Which of 9 crystals of three elements has a Young's modulus of 107 GPa, within 10 GPa? To find out, the Young's modulus is calculated with PBEsol in VASP 6.6.1, one candidate at a time.

Each candidate's mean nearest-neighbour distance has been calculated before. The values are as follows.

```
candidate     structure  mean nearest-neighbour distance (Å)
Ga3BN4            P-43m                               1.7459
ZrHf3N4            C2/m                               2.2385
MgMn3Te4          P-43m                               2.7208
Sc5GaN6            C2/m                               2.2030
K4SnO4            P-43m                               2.3672
HfRuSi     half-Heusler                               2.5861
BaLiP          P6_3/mmc                               2.8390
W2SiGe            P-6m2                               2.5168
CsAg2I3            Cmcm                               2.9777
```

Earlier results for crystals of three elements show that those with a larger mean nearest-neighbour distance mostly have a lower Young's modulus. This guides the choice of the next candidate.

1. The search starts with CsAg2I3, whose Young's modulus turns out to be 14 GPa.
2. The result is too low. Aiming higher, we pick a candidate with a smaller mean nearest-neighbour distance, namely MgMn3Te4 with 2.7208 Å, and obtain 29 GPa.
3. Since the result is too low, the search turns to W2SiGe, whose mean nearest-neighbour distance is smaller at 2.5168 Å. Its result is 297 GPa.
4. A straight line through the last two results puts the target at a mean nearest-neighbour distance of about 2.6614 Å. Of the crystals left, HfRuSi comes nearest, at 2.5861 Å, and gives 102 GPa.

This crystal meets the target, and the search stops here.